### Search among crystals of space group P4/mmm for a target formation energy

Among 12 crystals of space group P4/mmm, a formation energy of -2.739 eV/atom (tolerance 0.100 eV/atom) is sought. Each candidate is calculated in turn with PBEsol using Quantum ESPRESSO 7.5.

The mean atomic mass of each candidate is already known and is listed below.

| candidate | mean atomic mass (u) |
|---|---|
| Cd3SnTe4 | 120.79 |
| CoCuMo2 | 78.59 |
| K2PtBr4 | 84.70 |
| Sr2MnNiO6 | 38.49 |
| CaSn2PbSe6 | 95.85 |
| Mn2ZnNi | 58.49 |
| BaSrTi2O6 | 41.67 |
| MgZr2PbO6 | 50.99 |
| MnCoNi6 | 58.25 |
| YNbPb2O6 | 69.22 |
| Ca2ScVO6 | 27.20 |
| Hf2ZnPd | 132.19 |

Among crystals of space group P4/mmm, a higher mean atomic mass mostly goes with a higher formation energy, according to earlier results. The search uses this.

The first candidate is Hf2ZnPd, with a calculated formation energy of -0.425 eV/atom.

Since the value is above the target, a candidate with a lower mean atomic mass follows: YNbPb2O6, at 69.22 u. Result: -2.193 eV/atom.

The straight line through the last two results reaches the target at a mean atomic mass of about 49.77 u, and MgZr2PbO6 (50.99 u) is closest among those left. It gives -2.547 eV/atom.

From the last two points, a linear estimate points to a mean atomic mass of roughly 41.10 u. BaSrTi2O6, with 41.67 u, is the nearest candidate left. Its result is -3.247 eV/atom.

The search stops here with no match. For the mean atomic mass, the results so far and the search rule give a range of 41.67 u to 50.99 u, which contains no untried candidate. In total, four runs were made, and the closest was MgZr2PbO6 with -2.547 eV/atom.